## Finding the share of Ti replaced by Al that gives Ti2O3 (R-3c) a chosen lattice parameter c

At which share of Ti replaced by Al does the lattice parameter c of Ti2O3 (R-3c) come to 13.086 Å? The tolerance is 0.050 Å. To answer this, I ran PBE calculations in VASP 6.6.1. Results can be computed for 0, 25, 50, 75 and 100 %, but not for any other setting.

I started at 75 %. This gives 13.349 Å.

This is too high. One result is not enough to tell which way to change the setting. I therefore tried 25 %, which gives 13.855 Å.

The direction of the last step was wrong. A run on the other side, at 100 %, gives 13.119 Å.

The result matches 13.086 Å within the tolerance. So the search stops after three runs.